**Progress on finding the strain along [0001] under uniaxial stress that gives Ge3N4 (P6_3/m) the wanted minimum direct gap**

We have been determining, by calculation with LDA in GPAW, which strain along [0001] under uniaxial stress gives Ge3N4 (P6_3/m) a minimum direct gap of 1.857 eV to within 0.004 eV. All calculations start from structures that had previously been relaxed with PBE. Our runs are restricted to -1.6, -0.8, 0, +0.8 and +1.6 %, which means any answer must come from among these points.

The first run, at +0.8 %, gave 1.811 eV. That was lower than wanted, but one run could not show which way to go, so we probed at +1.6 % as well and found 1.777 eV. From a linear estimate based on the last two runs we expected the target at about -0.28 %, so we ran at 0 %, the closest setting available, and obtained 1.838 eV. Drawing a straight line through the two most recent results puts the target near -0.50 %. We therefore chose -0.8 %, which is as close as the settings allow, and found 1.857 eV. The result matches the target of 1.857 eV within the tolerance, and with four runs made the search was finished.